The question is which of 10 crystals that contain oxygen reaches a density of 7.82 g/cm³, with a tolerance of 0.10 g/cm³. Candidates are calculated individually with SevenNet-0 in SevenNet.

The following table gives the known mean atomic mass of each candidate.

| candidate | structure | mean atomic mass (u) |
|---|---|---|
| Hf2TiVO8 | Cm | 48.65 |
| AlBi3O6 | Imm2 | 74.99 |
| Ba2LaNbO6 | C2/m | 60.25 |
| LiInO | P4_222 | 45.92 |
| SrPbO2 | P4/mmm | 81.70 |
| LaTaPb2O6 | Fm-3m | 83.03 |
| AlInCu2O4 | P-3m1 | 41.61 |
| CaZnO2 | I4_1/amd | 34.36 |
| BaSrHf2O6 | R3m | 67.79 |
| CeAl2PbO6 | R32 | 49.73 |

Among crystals that contain oxygen, a higher mean atomic mass has mostly gone with a higher density in earlier results. The choice of candidates follows this trend. The first calculation, for Hf2TiVO8, yields a density of 5.97 g/cm³. The result is too low, so the next candidate has a higher mean atomic mass: BaSrHf2O6, at 67.79 u. It gives 7.75 g/cm³. This crystal is the one that was looked for, and the search ends here.